Target: a volume per atom of 24.02 Å³ within 0.04 Å³ for GeSnSe4 (P-3m1). Variable: strain along [0001] under uniaxial stress. Calculations: rev-vdW-DF2, VASP. Restriction: the setting is limited to -2.4, -1.2, 0, +1.2 and +2.4 %.

Starting at 0 %: 24.42 Å³. Result so far: too high. Known relation: stretching a crystal usually gives it more volume. Next setting accordingly: -2.4 %. Value: 24.04 Å³. The result lies within the tolerance around the target 24.02 Å³. The search stops after two runs.